Target surface energy: a search over films with (0001) faces

Among 12 films with (0001) faces, which reaches a surface energy of 0.71 J/m² to within 0.09 J/m²? Calculations with UPET at the PET-OMAD-S level, one crystal at a time, decide it. The mean nearest-neighbour distance of each candidate is known from earlier calculations and listed below.

| candidate | crystal structure | film | mean nearest-neighbour distance (Å) |
|---|---|---|---|
| GeO2(0001) | P3_221 | 9.6 Å | 1.743 |
| Rb3Sb(0001) | P6_3/mmc | 5.6 Å | 3.724 |
| Ge(0001) | P6_3/mmc | 12.4 Å | 2.877 |
| Li5Sn2(0001) | R-3m | 6.6 Å | 2.716 |
| SiO2(0001) | P3_121 | 10.9 Å | 1.599 |
| Mg(0001) | R-3m | 20.8 Å | 3.165 |
| Li3Ag(0001) | P6_3/mmc | 7.0 Å | 2.766 |
| Si3N4(0001) | P6_3/m | 5.8 Å | 1.663 |
| Li3Ga2(0001) | R-3m | 18.4 Å | 2.605 |
| Fe(0001) | hcp | 7.6 Å | 2.308 |
| In2O3(0001) | R-3c | 9.8 Å | 2.083 |
| YOF(0001) | R-3m | 12.5 Å | 2.289 |

The choice is guided by earlier results for films with (0001) faces: where the mean nearest-neighbour distance is larger, the surface energy is mostly lower. For Li3Ag(0001), the first candidate, the result is 0.60 J/m². Below the target, hence Li5Sn2(0001) next, whose mean nearest-neighbour distance of 2.716 Å is smaller. Result: 0.67 J/m². The target, 0.71 J/m², is met within tolerance, so the search ends with this crystal after two runs.